### Adjusting biaxial strain in the (0001) plane to reach a target density in AlBAsN (P-6m2)

Target for this search: a density of 3.323 g/cm³ for AlBAsN (P-6m2), within 0.004 g/cm³, set by choosing the biaxial strain in the (0001) plane. The runs are done with PBE+D3 in CP2K. At present, the calculations can be carried out at -0.5, 0, +0.5 and +1 % only.

At +1 %, the first result is 3.295 g/cm³. Our value at this stage is too low, and stretching a crystal usually lowers its density. The next setting is therefore 0 %, with a result of 3.351 g/cm³. The linear estimate through the last two points is about +0.50 %. At +0.5 %, the nearest setting available, the result is 3.322 g/cm³. Being within the tolerance, this result concludes the search.